Our question: which of 11 crystals that contain iridium has a maximum atomic spin moment of 0.9 μB, within 0.1 μB? We calculate the maximum atomic spin moment for one candidate at a time, with PBEsol in Quantum ESPRESSO.

Before we start, here is the density of states near the Fermi level of each candidate, taken from earlier calculations.

| candidate | structure | DOS within 0.2 eV of the Fermi level (states/eV per atom) |
|---|---|---|
| VCo2Ir2Ge | P-6m2 | 0.92 |
| Li3IrN | Pm-3m | 0.83 |
| Cs2IrCl6 | Fm-3m | 0.73 |
| Al5CoCuIrRu2 | Pm | 0.33 |
| Co4Ir2WMo | Amm2 | 0.77 |
| Co3Ir4Ru | P2 | 1.27 |
| FeIr2Sn | Heusler | 1.48 |
| CoIr | C2/m | 1.26 |
| Fe2NiIr | P2/m | 1.17 |
| Co2AgIr | Pmmm | 1.34 |
| Co4Ir | I4/mmm | 1.29 |

In earlier results for crystals that contain iridium, density of states near the Fermi level and maximum atomic spin moment mostly rise together. So we pick candidates by their density of states near the Fermi level. We begin with CoIr. Its calculated maximum atomic spin moment is 1.2 μB. Since the value exceeds the target, the next candidate should have a lower density of states near the Fermi level. This is Fe2NiIr, at 1.17 states/eV per atom, which yields 2.7 μB. Against expectation, Fe2NiIr moved us away from the target. The density of states near the Fermi level does not settle everything. We continue the search. Since the value exceeds the target, the next candidate should have a lower density of states near the Fermi level. This is Al5CoCuIrRu2, at 0.33 states/eV per atom, which yields 0.2 μB. Since the value is too low, a crystal with a higher density of states near the Fermi level is chosen next. This is Cs2IrCl6, with 0.73 states/eV per atom, and it gives 0.5 μB. With the result below the target, the search moved to VCo2Ir2Ge, whose density of states near the Fermi level is higher at 0.92 states/eV per atom, and obtained 0.9 μB. This crystal meets the target, 0.9 μB, and we stop after five runs.